A crystal with a given minimum direct gap among crystals that contain hafnium

We search 10 crystals that contain hafnium for a minimum direct gap of 1.5 eV, allowing 0.1 eV. One candidate at a time is calculated with r2SCAN in VASP 6.6.1.

Table: formation energy for each candidate, taken from earlier calculations.

| candidate | structure | formation energy (eV/atom) |
|---|---|---|
| Lu2Hf2O7 | Fd-3m | −3.8633 |
| KYHf2O6 | Amm2 | −3.5677 |
| HfSi4C5 | R3m | −0.2417 |
| HfPbBi2O6 | Pmm2 | −1.8484 |
| Hf2SnPb3O9 | Cm | −2.4518 |
| ZrHfSi2O8 | Immm | −3.1715 |
| RbHf2AlO6 | P4/mmm | −3.2117 |
| HfTi2SiO8 | C2/m | −3.3170 |
| KHfTiBiO6 | F-43m | −2.7081 |
| HfGeO3 | cubic perovskite | −2.3287 |

Earlier results hold a useful trend for crystals that contain hafnium. Their minimum direct gaps mostly fall as their formation energies rise, so a higher formation energy points to a smaller minimum direct gap, and this guides the choice.

The first candidate is HfTi2SiO8, with a minimum direct gap of 2.3 eV. The result is too high. With a higher formation energy of −2.4518 eV/atom, Hf2SnPb3O9 is next and gives 3.5 eV. The step to Hf2SnPb3O9 went the wrong way, contrary to the rule of thumb. The formation energy is only part of the picture. A higher formation energy is needed, and HfSi4C5 (−0.2417 eV/atom) is calculated next, returning 1.4 eV. This is the crystal sought. It was found after three runs.